Using PBEsol in SIESTA 5.4.2, we look for the biaxial strain in the (001) plane that brings the volume per atom of Ca (fcc) to 38.120 Å³, with a tolerance of 0.070 Å³. The available settings are limited to -4.5, -3, -1.5 and 0 %.

At 0 %, the first calculation yields 39.574 Å³. Our current value is too high, and stretching a crystal usually gives it more volume. The search therefore moves to -1.5 %, which gives 39.244 Å³. The step was in the right direction, so we keep going and run at -3 %. The result is 38.728 Å³. The last two runs, joined by a straight line, put the target at roughly -4.8 %. At -4.5 %, the closest setting to that, the result is 38.145 Å³. This is close enough to the target, and no further runs are needed.